The goal is to find, among 12 crystals of space group Pmn2_1 that contain silicon, one with a Young's modulus of 177.0 GPa to within 4.0 GPa. We compute the Young's modulus candidate by candidate, using SevenNet-l3i5 in SevenNet. Earlier calculations have the formation energy for all the candidates, listed below.

```
candidate	formation energy (eV/atom)
NiPtSiGe	-0.52
TiSiO4	-2.78
NbCo2NiSi2	-0.59
TiCo2NiSi2	-0.68
HfNiSi2	-0.58
Ir2SiGe	-0.51
Cu2HgSiTe4	-0.12
Ni2SiGe	-0.41
Ti2Ni2SiGe	-0.79
TiMoSi2	-0.58
Ti2NiPtSi2	-0.94
Pd2SiGe	-0.50
```

Here is what guides the choice: among crystals of space group Pmn2_1 that contain silicon, a higher formation energy mostly goes with a lower Young's modulus, going by earlier results.

Starting with Ir2SiGe, we get a Young's modulus of 128.6 GPa. The result lies below the target. The next candidate therefore has a lower formation energy, namely Ti2Ni2SiGe at −0.79 eV/atom, and gives 161.7 GPa. Taking a straight line through the last two results, the target lands at a formation energy near −0.92 eV/atom, so we try Ti2NiPtSi2, at −0.94 eV/atom, and get 177.2 GPa. Here we have it: this crystal is the one we wanted.